### Finding the share of Se replaced by S that gives GeSnSe4 (P2/m) the wanted volume per atom

My target is a volume per atom of 23.07 Å³ for GeSnSe4 (P2/m), with a tolerance of 0.10 Å³. I vary the share of Se replaced by S and calculate each setting with LDA in SIESTA. I can only run calculations at the following settings: 0, 25, 50, 75 and 100 %.

I started at 50 %, which gives 22.10 Å³. The value is too low so far. With only one point the direction is unknown, so next I calculated at 75 % and got 21.18 Å³. The linear estimate from the last two runs is about 24 %. At 25 %, the nearest setting I can use, the result is 22.45 Å³. On a linear estimate through the last two runs, the target lies at about 1 %. I used 0 %, the nearest available, and obtained 23.10 Å³. This is within the tolerance, so I stopped the search after four runs.